Among 11 crystals that contain zinc, the one with an effective electron mass of 0.05 mₑ, within 0.01 mₑ, was sought. The effective electron mass was calculated for one candidate at a time at the LDA level with SIESTA. Earlier calculations provide the band gap for every candidate. These values are given below.

| candidate | structure | band gap (eV) |
|---|---|---|
| Zn7SeS6 | Imm2 | 2.04 |
| Zn2CdS3 | P3m1 | 1.61 |
| Zn5Te4Se | Cm | 1.14 |
| ZnSiSbAs | I2_12_12_1 | 0.36 |
| ZnTe | R3m | 1.30 |
| Zn4TeSeS2 | Pm | 0.69 |
| MgZnBr3Cl | P-1 | 3.61 |
| ZnCd3Te3Se | R3m | 0.42 |
| ZnCdSe2 | P-4m2 | 0.83 |
| Zn2SiSnO6 | R3 | 2.19 |
| Sc2ZnSnN4 | Pm | 0.93 |

For crystals that contain zinc, earlier results indicate that the effective electron mass is mostly larger when the band gap is larger. This relation was applied in selecting the candidates.

1. A value of 0.07 mₑ was obtained for the first candidate, ZnCdSe2.
2. This result is too high, so a crystal with a smaller band gap was chosen next: Zn4TeSeS2, whose band gap is 0.69 eV. It gave 0.13 mₑ.
3. With Zn4TeSeS2, the result departed from the target despite the rule of thumb, so the band gap is evidently not decisive on its own. The search was then continued. A crystal with a smaller band gap was required, since the result was too high. For ZnSiSbAs, with 0.36 eV, the calculation yielded 0.05 mₑ.

This crystal matches the target of 0.05 mₑ within the tolerance and was accordingly taken as the result of the search.